This entry searches 10 crystals of four elements for one with a net spin moment per atom of 0.541 μB, within 0.040 μB. Candidates are calculated one by one with WC in FLEUR. Structures were relaxed with PBEsol before these calculations. Earlier calculations give the density of states near the Fermi level of each candidate:

\begin{tabular}{lr}
\hline
candidate & DOS within 0.2 eV of the Fermi level (states/eV per atom) \\
\hline
CdFeSO (R3m) & 0.71 \\
TaMnSi2Pb2 (C2/m) & 0.59 \\
CdFeNiPb (P4mm) & 0.85 \\
Fe2CoNiB4 (Pm) & 0.49 \\
ZrRuPb2O6 (Fm-3m) & 0.29 \\
CoNiCu3Pt (P4mm) & 1.03 \\
MnFe2Ni5Pt2 (P4mm) & 1.30 \\
MnFeCoPt (Pmmm) & 1.53 \\
CoNiW2Si2 (R-3m) & 0.50 \\
HfTi2CrN4 (Cmmm) & 0.41 \\
\hline
\end{tabular}

Earlier results for crystals of four elements show that a higher density of states near the Fermi level mostly goes with a larger net spin moment per atom. This guides the choice.

Run 1 is ZrRuPb2O6. Its net spin moment per atom comes out as 0.200 μB. This is too low. The next candidate is TaMnSi2Pb2, whose density of states near the Fermi level is higher, at 0.59 states/eV per atom. It gives 0.562 μB. This crystal meets the target. Done.